We look for the biaxial strain in the (010) plane at which HfTi2NiSi4 (Pm) has a volume per atom of 14.64 Å³. A deviation of up to 0.02 Å³ is accepted. Each run is a PET-OMat-S calculation with UPET. Runs can be done at -3, -2, -1 and 0 % and nowhere else. Any answer has to come from one of these settings.

Starting point: −3 %. This gives 14.32 Å³. So far the result is too low. From physics, stretching a crystal usually gives it more volume. The next setting is chosen on the side this points to. −1 % gives 14.65 Å³. This value is close enough to the target of 14.64 Å³. The search took two runs.